We want the strain along [11-20] under uniaxial stress at which Li2NbSbO6 (R-3) has a uniaxial stress of -4.193 GPa. A deviation of up to 0.400 GPa is acceptable. The calculations use PBEsol in the unnamed plane-wave code. Only the settings -2, -1, +1 and +2 % are available for the calculations.

The first run is at -1 %. It gives -2.209 GPa. Physics helps here: more stretching needs more tensile stress. The current value is too high. So we move to -2 %. Its result is -4.446 GPa. The result agrees with the target -4.193 GPa within the tolerance. We stop after two runs.